From 9 films with (11-20) faces that contain nitrogen, a crystal with an ionisation energy of 4.6 eV, within 0.1 eV, was sought. Each candidate was calculated individually with PBE+D3(BJ) in GPAW. Before the properties were calculated, each structure had been relaxed at the PBEsol level. Previously calculated values of the band gap for the candidates are summarised below.

| candidate | crystal structure | film | band gap (eV) |
|---|---|---|---|
| GaAlN2(11-20) | P3m1 | 9.4 Å | 2.41 |
| GaInAsN(11-20) | P3m1 | 5.6 Å | 0.51 |
| Ga2PN(11-20) | P3m1 | 7.0 Å | 1.16 |
| Ga2AsN(11-20) | R3m | 3.6 Å | 0.64 |
| AlGa2P2N(11-20) | P3m1 | 7.3 Å | 1.42 |
| ZnPbPN(11-20) | P3m1 | 3.8 Å | 0.61 |
| GaIn2AsN2(11-20) | P3m1 | 5.4 Å | 0.21 |
| GaInN2(11-20) | P3m1 | 5.0 Å | 0.65 |
| Al2PN(11-20) | R3m | 3.5 Å | 2.68 |

Candidates were selected using the trend found earlier for films with (11-20) faces that contain nitrogen: a larger band gap mostly came with a higher ionisation energy. The search began with GaInN2(11-20), which gave 5.3 eV. Since the value exceeded the target, the next candidate had a smaller band gap. This was GaInAsN(11-20) (0.51 eV), which gave 5.1 eV. The result was too high, so a crystal with a smaller band gap was chosen next: GaIn2AsN2(11-20), with a band gap of 0.21 eV. It gave 4.7 eV. This crystal was therefore the one sought, and the search ended.